Using PBE in VASP 6.6.1, we look for the shear strain between [001] and [010] at which Y2BiSbO7 (Imma) reaches a minimum direct gap of 2.73 eV, allowing 0.01 eV either way. The available settings are 0, +1.8, +3.6 and +5.4 %, and no others can be run.

At 0 %, the first calculation gives 2.82 eV. The first run already used the setting at one end of the range, and the result came out too high. That leaves only the settings on one side, so the next run uses +1.8 %, which gives 2.78 eV. Drawing a straight line through the last two results puts the target near +4.0 %. We run the closest setting, +3.6 %, and get 2.73 eV. This is close enough to the target of 2.73 eV, which ends the search after three runs.